# Looking through crystals with the antifluorite structure for the right density of states near the Fermi level

The task is to find which of 10 crystals with the antifluorite structure has a density of states near the Fermi level of 0.371 states/eV per atom, within 0.005 states/eV per atom. We shall calculate the density of states near the Fermi level with SCAN in GPAW 26.7.0, taking one candidate after another. Here is the volume per atom of each candidate, as found in earlier calculations.

```
candidate,volume per atom (Å³)
In2Au,22.73
Al2Ru,16.21
Al2Co,14.57
Al2Ir,16.41
Al2Pt,16.84
Cd2Pt,21.11
Ga2Au,18.12
Al2Au,17.83
Mg2Pt,19.75
In2Pt,21.22
```

Earlier results for crystals with the antifluorite structure show that those with a larger volume per atom mostly have a lower density of states near the Fermi level. We use this to guide our choice.

We start with Mg2Pt, whose density of states near the Fermi level comes out as 0.278 states/eV per atom. The result is below the target, so the next candidate should have a smaller volume per atom. We choose Al2Pt, with 16.84 Å³, and get 0.372 states/eV per atom. That falls within the tolerance, so the search among the crystals is complete.